### Minimum direct gap of AlN (wurtzite) and the biaxial strain in the (10-10) plane required for a given value

The task is to find the biaxial strain in the (10-10) plane at which AlN (wurtzite) has a minimum direct gap of 4.12 eV, to within 0.02 eV. The answer is sought through PW91 calculations in PySCF. Structural relaxation had been carried out earlier with PBEsol. Results can be obtained at 0, +1, +2 and +3 % and at no other setting.

The search begins at 0 %, which gives 4.31 eV. At the extreme setting used first, the value was too high. This leaves only the settings on one side to be tried. The run at +1 % gives 4.23 eV. Drawing a straight line through the two latest results gives roughly +2.4 %. The run is made at +2 %, the nearest available, and returns 4.12 eV. That result lies within the tolerance, and the search is complete.